There are 12 crystals that contain palladium to choose from. We look for one with a product of resistivity and mean free path of 4.94 ×10⁻¹⁶ Ω m², within 0.30 ×10⁻¹⁶ Ω m², calculating one candidate at a time with PBEsol in VASP. Earlier calculations give the Fermi velocity of every candidate. These values are collected in the following table.

| candidate | structure | mean Fermi velocity (×10⁵ m/s) |
|---|---|---|
| InAuPdSb | P3m1 | 8.5 |
| CoPd2Pt | P2/m | 2.8 |
| Mg2AlPd | F-43m | 10.4 |
| CoNi2Pd | P-6m2 | 2.7 |
| NiPd3 | Cu3Au type | 2.7 |
| CoNi2Pd | I-4m2 | 2.7 |
| MnCoPdPt | P4mm | 3.1 |
| Ni2Pd | I4/mmm | 2.6 |
| CoNiPd | P3m1 | 3.0 |
| Ni2Pd | Immm | 2.5 |
| Li2GaPd | F-43m | 8.6 |
| Li2AlPd | F-43m | 8.5 |

Among crystals that contain palladium, a higher Fermi velocity has mostly gone with a larger product of resistivity and mean free path in earlier results. The search uses this to choose among the candidates.

We begin with Ni2Pd (Immm), which gives 4.58 ×10⁻¹⁶ Ω m². The result falls short of the target. We therefore turn to CoPd2Pt, whose Fermi velocity of 2.8 ×10⁵ m/s is higher. Its value is 6.13 ×10⁻¹⁶ Ω m². The value lies above the target. A lower Fermi velocity is called for, and Ni2Pd (I4/mmm), at 2.6 ×10⁵ m/s, gives 4.83 ×10⁻¹⁶ Ω m². With this result the target is met within the tolerance. This crystal is the answer, and the search took three runs.